To find a heat capacity at 300 K of 17.6 J/(K·mol of atoms) within 0.1 J/(K·mol of atoms) among 11 crystals of four elements, we calculated the candidates one at a time with PET-OMAD-S in UPET. The table below lists the mean nearest-neighbour distance of each candidate, as found in earlier calculations.

| candidate | structure | mean nearest-neighbour distance (Å) |
|---|---|---|
| Mg2TiSiO6 | R3 | 1.857 |
| ZnCdSeS | R3m | 2.399 |
| Ba2Mg4Sb3As | Cm | 2.915 |
| Mg4AgPd3Sb4 | P-43m | 2.722 |
| GaInBP3 | P3m1 | 2.194 |
| CdSiAsP | I2_12_12_1 | 2.360 |
| Al2GaAs2P | P3m1 | 2.410 |
| Ba3SrBr2N2 | Pm | 2.852 |
| Ba2Mg4SbAs3 | Cm | 2.834 |
| LuYNi2Sb2 | P-4m2 | 2.695 |
| TiTaRuW | F-43m | 2.709 |

For crystals of four elements, earlier results point to a rule: a larger mean nearest-neighbour distance usually means a higher heat capacity at 300 K. That guides the choice of candidates. We start with LuYNi2Sb2, which gives 24.3 J/(K·mol of atoms). The result is above the target, so the next candidate should have a smaller mean nearest-neighbour distance. Mg2TiSiO6, with 1.857 Å, comes out at 17.6 J/(K·mol of atoms). This crystal is the one we were after, and the search ends.